At which strain along [001] under uniaxial stress does the volume per atom of Sc2TeO2 (I4/mmm) come to 15.723 Å³, within 0.020 Å³? This is found out here by a series of calculations with PET-OMAD-S, carried out in UPET. For this question, the settings at which runs can be carried out are -1, 0, +1 and +2 %, and no others.

To begin with, a calculation is made at 0 %. It gives 15.574 Å³. The result obtained so far is too low. This can be corrected by using the fact that stretching a crystal usually gives it more volume. On that basis +2 % is chosen, giving 15.855 Å³. By a linear estimate through the last two points, about +1.1 % would be needed. The run is therefore made at +1 %, the nearest available setting, and gives 15.729 Å³. The required accuracy has been reached, and the search is finished with three runs.